# Finding the biaxial strain in the (0001) plane that gives Te (P3_121) the wanted volume per atom

Task: find the biaxial strain in the (0001) plane at which the volume per atom of Te (P3_121) reaches 30.91 Å³, within 0.07 Å³. We answer this with LDA calculations in GPAW. Only the settings 0, +1.2, +2.4 and +3.6 % can be used for the runs.

First we calculate at +3.6 %. This gives 32.29 Å³. The value so far is too high. Since stretching a crystal usually gives it more volume, we move to +2.4 %. It gives 31.85 Å³. A linear estimate from the last two runs gives about −0.2 %. The nearest setting available is 0 %. There we get 30.95 Å³. This is within the tolerance, so the search ends.